We have 8 crystals that contain selenium. We want one whose band gap is 1.732 eV, give or take 0.020 eV. Candidates are calculated one by one with PBE0 in PySCF. The geometries come from an earlier relaxation with r2SCAN+rVV10.

For each candidate we already have the mean atomic mass:

| candidate | mean atomic mass (u) |
|---|---|
| CdPbSeS (R3m) | 107.7 |
| Ge7SnSe8 (Cm) | 78.7 |
| Sn4Se3S (Pm) | 93.0 |
| Ge4Se3S (Pm) | 69.9 |
| GeSe (Pnma) | 75.8 |
| Ge5Sn3Se8 (Cm) | 84.4 |
| GeSn3Se4 (Cmc2_1) | 93.1 |
| SnSe (Pnma) | 98.8 |

Earlier results for crystals that contain selenium show a pattern. Those with a higher mean atomic mass mostly have a smaller band gap. This guides our choice.

Start with SnSe. The calculated band gap is 1.849 eV.

This is above the target. Next comes CdPbSeS, whose mean atomic mass is higher: 107.7 u. It gives 1.720 eV.

The search ends with CdPbSeS, at 1.720 eV, after two runs.